Which of the single layers has the desired electron affinity

The aim of this search is to find which of 10 single layers has an electron affinity of 2.4 eV, within 0.1 eV. The electron affinity is calculated with PBE+D3 in VASP for one candidate at a time. The geometries were taken from an earlier relaxation with PBE+D3(BJ). The band gap of each candidate, known from earlier calculations, is listed in the table below.

| candidate | band gap (eV) |
|---|---|
| Bi4Te3S3 | 0.490 |
| Bi2Te3 | 1.060 |
| Bi4BrCl3O4 | 2.677 |
| Mg2ZnCl6 | 4.839 |
| Sb2Se3 | 0.800 |
| AlCl3 | 5.531 |
| GaSe | 2.031 |
| MgCdCl4 | 4.243 |
| MgZnBr4 | 3.516 |
| GaInSeS | 1.362 |

Among single layers, earlier results show that those with a larger band gap mostly have a smaller electron affinity. This trend guided the choice of candidates. The first candidate is GaInSeS, and its electron affinity comes out as 4.5 eV. This is too high, so a crystal with a larger band gap is tried next: AlCl3, whose band gap is 5.531 eV. It gives 2.4 eV. Since this lies within the tolerance, the crystal in question is the one sought, and the search stops after two runs.